**Selecting from point defects in crystals that contain hydrogen by defect formation energy**

The target is a defect formation energy of 7.2 eV, within 0.3 eV, among 11 point defects in crystals that contain hydrogen. Each candidate is calculated separately with r2SCAN in the unnamed plane-wave code.

Earlier calculations give the maximum shift of a host atom of each candidate:

```
candidate,crystal structure,defect,max. shift of a host atom (Å)
NaLi3H4,Pm-3m,"Na vacancy, cell of 31 atoms",0.111
ZrH,P4_2/mmc,"H interstitial, cell of 33 atoms",0.045
Cu2H,R-3m,"H vacancy, cell of 35 atoms",0.049
InHO2,Pmn2_1,"H interstitial, cell of 33 atoms",0.461
Th2AlH4,I4/mcm,"Al vacancy, cell of 41 atoms",0.139
Rb3KH2F2,I4/mmm,"Rb vacancy (next to 4 F and 2 H), cell of 31 atoms",0.239
AcH2,fluorite,"H vacancy, cell of 47 atoms",0.033
HC2N3,Cmc2_1,"N interstitial, cell of 49 atoms",0.805
MnNiHO3,Cmc2_1,"Ni vacancy, cell of 23 atoms",0.461
MgAl2H8,–,"Al vacancy, sheet, cell of 43 atoms",0.754
LiH3C3N3ClO3,R3m,"O vacancy, cell of 27 atoms",0.215
```

Earlier results for point defects in crystals that contain hydrogen show that those with a larger maximum shift of a host atom mostly have a higher defect formation energy. This guides the choice.

First comes the H vacancy in AcH2, which gives 1.5 eV.

The value is too low, so the Al vacancy in MgAl2H8 is tried next for its larger maximum shift of a host atom of 0.754 Å. It gives 6.7 eV.

That is too low, so a crystal with a larger maximum shift of a host atom comes next: the N interstitial in HC2N3, with 0.805 Å. It gives 7.3 eV.

That meets the target of 7.2 eV, and the search stops after three runs.